Of 11 crystals of three elements, the aim was to identify one with a Young's modulus of 259 GPa, to within 10 GPa. The Young's modulus was obtained with PET-OMat-S in UPET, candidate by candidate. Before the search, the mean nearest-neighbour distance of every candidate was available from earlier work, and these values were tabulated as follows.

```
candidate,mean nearest-neighbour distance (Å)
Al4GaAs5 (Cm),2.48
Al2CoNi (Pmma),2.48
MnSiO4 (Cmmm),1.82
Al2Cu3Ag3 (Pmm2),2.68
Sn3Se2S (C2/m),2.97
LaTlSe2 (R-3m),3.12
IrRu3Ge4 (R3),2.46
VIr3O8 (Cmmm),1.97
CrMoC2 (P4/mmm),2.12
AlCoIr2 (P3m1),2.54
Sc3Ta3Cd2 (P-4m2),2.99
```

For crystals of three elements, a larger mean nearest-neighbour distance had mostly coincided with a lower Young's modulus in earlier results, so candidates were selected with this in mind. The calculation for Al4GaAs5, the first candidate, gave 99 GPa. To bring the value up, the search moved to a smaller mean nearest-neighbour distance: MnSiO4, with 1.82 Å, gave 315 GPa. A straight line through the last two results gave about 1.99 Å for the mean nearest-neighbour distance at the target. The candidate left closest to this was VIr3O8, at 1.97 Å, and it gave 256 GPa. This was the crystal that had been sought, and the search ended there.